## Searching crystals of space group Pmmm for a target effective electron mass

Target: an effective electron mass of 0.16 mₑ, within 0.01 mₑ, among 12 crystals of space group Pmmm. Candidates were calculated one by one with PBE in VASP.

The band gap of each candidate is already known from earlier calculations:

```
candidate    band gap (eV)
Sc6AlInN8              0.5
GeSnO4                 0.4
Cs2Sn2I3Br3            0.4
SrHfSnPbO6             3.2
Cs2Pb2I3Cl3            1.4
HfSn3F10               2.2
BaSrZrSnO6             3.1
GeSn3O8                0.4
HfGe3F10               2.7
HfGe3O8                1.0
BaSrHfSnO6             3.2
HfPb3F10               3.2
```

Earlier results for crystals of space group Pmmm suggest that the effective electron mass is mostly larger where the band gap is larger, and the search uses this as a guide. For BaSrZrSnO6, the first candidate, the effective electron mass is 0.40 mₑ. The value is too high, so the next candidate, HfGe3O8, has a smaller band gap (1.0 eV). It yields 0.24 mₑ. Above the target, hence a smaller band gap: GeSnO4, with 0.4 eV, gives 0.16 mₑ. So this is the one, and the search is complete after three runs.